Which crystal should we pick? The candidates are 11 crystals of space group R32. The goal is a band gap of 6.90 eV, within 0.20 eV. We compute the band gap of each candidate separately, with HSE06@PBE in GPAW. A note on structures. These were relaxed with PBE before the calculations here.

To guide the choice, we use the mean atomic mass. It is known for all candidates, as listed below.

| candidate | mean atomic mass (u) |
|---|---|
| MgSnO3 | 38.20 |
| SiO2 | 20.03 |
| SrGeO3 | 41.65 |
| LaGa3B4O12 | 29.17 |
| CaZrS3 | 45.50 |
| KBe2BH2O3 | 13.11 |
| LaLu2YO6 | 67.38 |
| GaInO3 | 46.51 |
| NaBe2BO3F2 | 15.31 |
| MgSiO3 | 20.08 |
| AlGaS3 | 38.58 |

We can use a trend seen in crystals of space group R32. Those with a higher mean atomic mass mostly have a smaller band gap.

Candidate one is GaInO3, with a result of 2.88 eV. To bring the value up, the next candidate has a lower mean atomic mass: NaBe2BO3F2 (15.31 u). The result is 7.39 eV. Fit a straight line to the last two points. The target falls at a mean atomic mass of roughly 18.70 u. We pick SiO2 (20.03 u), the nearest one left. We get 7.38 eV. Since the value exceeds the target, the next candidate should have a higher mean atomic mass. This is MgSiO3, at 20.08 u, which yields 6.79 eV. Target met. The result for MgSiO3 is 6.79 eV. The search took four runs in all.